The volume per atom of VMnB4 (Pmmm) was calculated with VASP at the PBE level for several values of the biaxial strain in the (100) plane, until a value of 7.861 Å³ was reached within 0.030 Å³. No runs are possible at settings other than -2.4, -1.2, 0, +1.2 and +2.4 %.

The first calculation, performed at 0 %, yielded 7.709 Å³. The value obtained so far was too low. Since stretching a crystal usually gives it more volume, the search moved to +1.2 %, which gave 7.862 Å³. This result agrees with the target within the tolerance, so that no further runs were required. Exactly 7.861 Å³ would be reached at approximately +1.19 %, as estimated by interpolation between the runs.